Among 14 crystals of space group Cmmm, which one has a bulk modulus of 195 GPa, within 8 GPa? I find out with PET-OMAD-S calculations in UPET, one crystal at a time. From earlier calculations I already know the mean nearest-neighbour distance of every candidate:

| candidate | mean nearest-neighbour distance (Å) |
|---|---|
| BaNaAl8 | 2.80 |
| W2MoS9 | 2.32 |
| Pt4SiGe | 2.48 |
| Al6CuRu5 | 2.54 |
| Al3Ni5 | 2.43 |
| Mg4TeSeS2 | 2.69 |
| VGaO4 | 1.87 |
| Ta5Nb | 2.83 |
| Al3Cu | 2.72 |
| VW3 | 2.65 |
| Ge3SnSe4 | 2.79 |
| TiNbSi2 | 2.56 |
| MoSiO4 | 1.82 |
| AlMo | 2.68 |

For crystals of space group Cmmm, a larger mean nearest-neighbour distance has mostly gone with a lower bulk modulus in earlier results, and this guides my choice.

My first calculation is for Mg4TeSeS2, which gives 66 GPa.

I need a higher value, so I go to a crystal with a smaller mean nearest-neighbour distance. For W2MoS9, with 2.32 Å, I get 74 GPa.

This is too low, so I take a crystal with a smaller mean nearest-neighbour distance next: MoSiO4, whose mean nearest-neighbour distance is 1.82 Å. It gives 276 GPa.

I need a lower value, so I go to a crystal with a larger mean nearest-neighbour distance. For VGaO4, with 1.87 Å, I get 193 GPa.

This is the crystal I was looking for, so the search ends after four runs.